The task is to pick, from 15 crystals that contain hafnium, a crystal whose mean nearest-neighbour distance is 2.0396 Å, within 0.0400 Å. The mean nearest-neighbour distance is computed with PET-MAD-S 1.6 in UPET, one candidate after another. Each candidate's mean atomic mass is known beforehand and shown below.

| candidate | mean atomic mass (u) |
|---|---|
| Hf2Ta (P3m1) | 179.3 |
| Zr2HfW3N6 (P3) | 83.0 |
| BaSrHfTiO6 (F-43m) | 54.7 |
| Zr2HfTiN4 (Cccm) | 58.1 |
| HfPdBi (I4mm) | 164.6 |
| HfTiH4 (R-3m) | 38.4 |
| HfTiSi2 (P2_1/m) | 70.6 |
| ZrHfO4 (Pmmn) | 55.6 |
| Hf3SnO8 (Pmm2) | 65.2 |
| HfTiSiGe (Pmma) | 81.8 |
| ZrHfPdSi (Pm) | 101.1 |
| HfSn5C6 (P31m) | 70.3 |
| SrHfBiSb (R3m) | 149.2 |
| HfSi2 (P6/mmm) | 78.2 |
| HfSi2C3 (P6_3mc) | 45.1 |

Among crystals that contain hafnium, the earlier results show a trend: a higher mean atomic mass mostly comes with a larger mean nearest-neighbour distance. This tells us where to look. The first candidate is Zr2HfTiN4, with a mean nearest-neighbour distance of 2.2237 Å. That is too high, so the next candidate should have a lower mean atomic mass: HfTiH4, with 38.4 u. It gives 1.9517 Å. Drawing a straight line through the last two points, the target corresponds to a mean atomic mass near 44.8 u. The nearest remaining crystal is HfSi2C3 (45.1 u), which gives 1.9249 Å. The result for HfSi2C3 moved away from the target, against the rule of thumb, so the mean atomic mass is not the only thing that matters here. Since the result is too low, I moved to a crystal with a higher mean atomic mass, namely ZrHfO4 (55.6 u), which gives 2.0636 Å. So this is the one, and the search ends after four runs.